**Fe2SeS (single layer): setting the mean nearest-neighbour distance by strain along a shortest lattice vector under uniaxial stress**

At which strain along a shortest lattice vector under uniaxial stress does the mean nearest-neighbour distance of Fe2SeS (single layer) reach 2.1769 Å, within 0.0006 Å? Calculations with PBEsol in GPAW answer this. Sampling is restricted to -1.5, 0, +1.5 and +3 %, with nothing in between.

First run: +3 %, giving 2.1658 Å. Starting from an extreme setting gave a value that was too low. That leaves settings on one side only, and 0 % comes next, with a result of 2.1747 Å. Right direction, but short of the target. Going on to -1.5 % gives 2.1771 Å. This falls within the tolerance, so the search for 2.1769 Å ends with three runs. For exactly 2.1769 Å, interpolation gives about -1.38 %.